## Volume per atom of Ni3Te2 (P2_1/m) as a function of biaxial strain in the (001) plane

The aim is to find the biaxial strain in the (001) plane at which the volume per atom of Ni3Te2 (P2_1/m) reaches 16.91 Å³, within 0.02 Å³. This is determined by calculations with PBEsol in VASP. Results may be obtained at -0.5, 0, +0.5 and +1 %, but not at intermediate or other settings.

Starting at 0 %, the calculation gives 16.72 Å³. At this stage the result was too low. It is known that stretching a crystal usually gives it more volume. Accordingly, the search moved to +0.5 %, where the calculated value was 16.82 Å³. A linear estimate from the last two runs places the target near +0.95 %. The closest available setting is +1 %, which gives 16.92 Å³. This result lies within the tolerance, and the search ended.

All calculations described above are summarized below in chronological order.

| strain (%) | volume per atom (Å³) |
|---|---|
| 0 | 16.72 |
| 0.5 | 16.82 |
| 1 | 16.92 |